### Searching over the biaxial strain in the (001) plane for a wanted mean nearest-neighbour distance in Ta2SiGe4Pb (P-42m)

The aim is to find the biaxial strain in the (001) plane at which Ta2SiGe4Pb (P-42m) has a mean nearest-neighbour distance of 2.534 Å, to within 0.001 Å. The runs use PBE in GPAW. The choice is limited to -2, -1, 0, +1 and +2 %. Settings in between can't be run.

At -1 %, the result is 2.516 Å. So far the result is too low. We know that stretching a crystal usually moves its atoms apart. That points to +1 %, which gives 2.528 Å. Going by a straight line through the last two results, the target should be near +2.0 %. At +2 %, the nearest setting, we get 2.534 Å. This meets the target, and we stop.

The table below lists every run so far, earliest first.

```
strain (%)  mean nearest-neighbour distance (Å)
-1                                        2.516
1                                         2.528
2                                         2.534
```